This part looks for the biaxial strain in the (0001) plane that gives Ti2VSe2S4 (P3m1) a net spin moment per atom of 0.00 μB, within 0.01 μB. All runs use LDA in CP2K. Before these calculations, all structures were relaxed with PBE+D3(BJ). We can only run the calculation at -3, -2, -1 and 0 %.

We start at 0 %, which gives 0.09 μB.

A first run at the outermost setting gave a value that was too high. The only way to go from there is toward the other end, so we tried −1 % next and got 0.07 μB.

The last step went the right way but not far enough, so we go further, to −2 %. That gives 0.05 μB.

We are getting closer but have not reached the target yet, so we continue to −3 %, which gives 0.00 μB.

That falls within the tolerance, which finishes the search after four runs.